### Search among crystals of three elements for a given effective hole mass

This entry seeks a crystal with an effective hole mass of 1.76 mₑ, within 0.07 mₑ, among 13 crystals of three elements. Each candidate is calculated in turn with r2SCAN+rVV10, using VASP 6.6.1. The crystal structures had previously been relaxed with r2SCAN. For each candidate, the minimum direct gap has already been calculated. The values are as follows.

| candidate | structure | minimum direct gap (eV) |
|---|---|---|
| ZrGeO4 | P2_1/c | 3.14 |
| ZrGeO4 | Pmmm | 1.62 |
| Al2Ga3N5 | R3m | 2.75 |
| TiCdN2 | P3m1 | 0.98 |
| ZrGeTe4 | Cmc2_1 | 0.67 |
| AlInO3 | P6_3/mmc | 3.32 |
| VAg3O4 | C2/c | 1.42 |
| ScInN2 | Pmmn | 2.39 |
| Sc5Al3N8 | R-3m | 1.94 |
| WSnO4 | P2_13 | 3.82 |
| Si2Ge3Sn | Cc | 0.79 |
| BaFe2S4 | I4/m | 1.49 |
| TaVO5 | Pm | 1.67 |

The choice is guided by earlier results for crystals of three elements, in which a larger minimum direct gap is mostly accompanied by a larger effective hole mass.

The search begins with ZrGeO4 (Pmmm), which gives 2.05 mₑ. The value lies above the target, so VAg3O4, whose minimum direct gap of 1.42 eV is smaller, is calculated next, giving 1.25 mₑ. Linear estimation from the last two results points to a minimum direct gap near 1.55 eV. BaFe2S4, whose minimum direct gap is 1.49 eV, is the closest left, and it gives 1.80 mₑ. As the value meets the target of 1.76 mₑ within the tolerance, the search ends with this crystal.